Finding the share of Se replaced by Te that gives ZnHgSeS (P3m1) the wanted mean nearest-neighbour distance

Task: find the share of Se replaced by Te at which the mean nearest-neighbour distance of ZnHgSeS (P3m1) reaches 2.488 Å, within 0.003 Å. We answer this with PBE calculations in VASP. Only the settings 0, 25, 50, 75 and 100 % can be used for the runs.

The first run is at 75 %. It gives 2.481 Å.

Too low. With only one run, the direction is unknown. So we try 100 % next and get 2.498 Å. Settings 75 % and 100 % sit next to each other. The target 2.488 Å falls between their results. Neither is close enough. The nearer one is 75 %, with 2.481 Å. Drawing a line between them, we reach the target at about 85 %.